Calculations with PBE+D3(BJ) in VASP determine at which biaxial strain in the (0001) plane the Fermi velocity of CaZn2 (P6/mmm) reaches 5.97 ×10⁵ m/s within 0.04 ×10⁵ m/s. Prior to these calculations, the structures were relaxed with r2SCAN. The accessible settings are limited to -2, -1, 0, +1 and +2 %.

The calculation at 0 % comes first and gives 6.09 ×10⁵ m/s. The result is above the target. To find the direction, a second run is made at −2 %, which gives 6.64 ×10⁵ m/s. Reversing direction, the run at +1 % gives 5.89 ×10⁵ m/s, as the last step had moved away from the target. The search ends without a match: 0 % and +1 % are adjacent settings whose results bracket 5.97 ×10⁵ m/s, but both lie outside the tolerance. +1 % comes closest, at 5.89 ×10⁵ m/s, and a straight line between the two results meets the target near +0.6 %.